We seek, among 9 crystals of space group R3m, one whose density is 3.76 g/cm³ within 0.10 g/cm³, calculating the density of one candidate at a time with PBEsol in Quantum ESPRESSO. Each candidate, with its mean atomic mass, which is already known:

```
candidate  mean atomic mass (u)
Ca3AsPO8                     27
InBBi2                      136
InBAs2                       69
Zn3HgTe4                    113
CoHgO2                       73
GePb5C4                     116
Hg2PCl                      117
InBSb2                       92
Al2Co2Cu                     47
```

For crystals of space group R3m, earlier results indicate that mean atomic mass and density mostly rise together: a higher mean atomic mass usually means a higher density. The next candidate is picked on this basis. The first candidate is Hg2PCl. Its density: 6.97 g/cm³. Too high. Next candidate, lower in mean atomic mass: Al2Co2Cu (47 u), with 6.31 g/cm³. Above the target, so the choice moves to a lower mean atomic mass. Ca3AsPO8 (27 u) gives 3.77 g/cm³. This meets the target of 3.76 g/cm³, so the search ends with this crystal.